### Biaxial strain in the (100) plane as a means of setting the minimum direct gap of Ti2SnPb3O9 (P4mm)

For Ti2SnPb3O9 (P4mm), the biaxial strain in the (100) plane is sought that yields a minimum direct gap of 1.926 eV, with a tolerance of 0.020 eV. Answers are obtained from PBE calculations carried out with CP2K 2026.2. The crystal structures were relaxed beforehand with PBEsol. Calculations could be carried out only at -2, -1, 0, +1 and +2 %.

We begin at 0 %, which gives 2.007 eV.
The first value is above the target, and a single point cannot show the trend. A run at +1 % therefore follows, giving 2.088 eV.
A linear estimate from the last two runs gives about −1.0 %. The nearest setting that can be used is −1 %, yielding 1.919 eV.
This falls within the tolerance, and the search is accordingly concluded.

The table below lists each of the runs discussed, in the order of execution.

| strain (%) | minimum direct gap (eV) |
|---|---|
| 0 | 2.007 |
| 1 | 2.088 |
| −1 | 1.919 |